# Band gap among crystals that contain sulfur

Which of 8 crystals that contain sulfur has a band gap of 0.368 eV, within 0.030 eV? The band gap is calculated with revPBE in Elk 10.4.9, one candidate at a time. All calculations used structures relaxed beforehand with PBEsol.

Already available is the mean atomic mass of every candidate, as shown below.

```
candidate,structure,mean atomic mass (u)
SnPb2SeS2,P-3m1,113
MgPb2SeS2,P-3m1,97
LiInS2,Pmmm,46
MgSnSeS,R3m,64
Y4Sb2S3,P-6m2,77
LiAlS2,Pmmm,25
SrMgS2,R-3m,44
MgZnSeS,R3m,50
```

Within crystals that contain sulfur, earlier results link a higher mean atomic mass to a smaller band gap in most cases. Candidates are chosen with this in mind.

First, SrMgS2 is calculated. Its band gap is 2.653 eV. The result exceeds the target. Moving to a higher mean atomic mass, we take SnPb2SeS2 (113 u), which gives 0.000 eV. A linear estimate from the last two results points to a mean atomic mass near 103 u. The closest remaining candidate is MgPb2SeS2, at 97 u, with 0.364 eV. This value matches the target of 0.368 eV within the tolerance, so the search ends with this crystal.